The task is to find the pressure at which TiCu (WC type) has a Fermi velocity of 2.81 ×10⁵ m/s, within 0.01 ×10⁵ m/s. The runs use LDA in Elk 10.4.9. The geometries come from an earlier relaxation with r2SCAN. Only the following settings are available: 0, 1.5, 3 and 4.5 GPa.

The search begins at 0 GPa, with a result of 2.71 ×10⁵ m/s. The first run used a setting at one end of the range. Its result was too low. Only settings on one side remain. The next run uses 1.5 GPa and gives 2.76 ×10⁵ m/s. The last two runs define a straight line. It hits the target near 3.0 GPa. The run at 3 GPa, the nearest setting, gives 2.81 ×10⁵ m/s. This lies within the tolerance. The search ends.